We look for the biaxial strain in its plane that brings the mean nearest-neighbour distance of WTe2 (single layer) to 2.7371 Å, allowing a deviation of 0.0008 Å. The runs are PBEsol calculations carried out in VASP. Calculations are available only at -1.6, -0.8, 0, +0.8 and +1.6 %, so the answer has to be chosen from among these settings.

The first run, at 0 %, gives 2.7331 Å. The result up to now is too low. It is known that stretching a crystal usually moves its atoms apart, so the setting should be changed in that sense, and we therefore try +1.6 %, obtaining 2.7402 Å. A linear estimate based on the last two runs gives about +0.90 %. The nearest possible setting, +0.8 %, yields 2.7366 Å. With this result inside the tolerance, the search is finished.